The aim here is to find which of 10 crystals that contain zinc has a minimum direct gap of 5.58 eV within 0.20 eV, calculating the minimum direct gap with HSE03 in VASP 6.6.1 for one candidate at a time. Before these calculations, all structures were relaxed with PBE. Each candidate's mean atomic mass, available before the search, appears in the table below.

\begin{tabular}{lrr}
\hline
candidate & structure & mean atomic mass (u) \\
\hline
ZnPbTe2 & R3m & 132 \\
KNaZn2F6 & Fm-3m & 31 \\
ZnHgTeSe & R3m & 118 \\
ZnO & rock salt & 41 \\
BaZnAsF & P4/nmm & 74 \\
ZnCdTe2 & R3m & 108 \\
ZnSO4 & Pnma & 27 \\
ZnSiN2 & R3m & 30 \\
MgZn3O4 & Pm-3m & 36 \\
ZnTeO4 & Pnma & 43 \\
\hline
\end{tabular}

Since earlier results for crystals that contain zinc mostly pair a higher mean atomic mass with a smaller minimum direct gap, candidates were chosen with this in mind.

1. ZnPbTe2 is taken first, and its minimum direct gap comes to 1.74 eV.
2. Since the result lies below the target, the next candidate has a lower mean atomic mass. It is ZnTeO4, at 43 u, and it gives 2.48 eV.
3. Being too low, the result leads to ZnSO4, a candidate with a lower mean atomic mass of 27 u. Its calculation gives 5.63 eV.

This crystal meets the target within the tolerance and ends the search.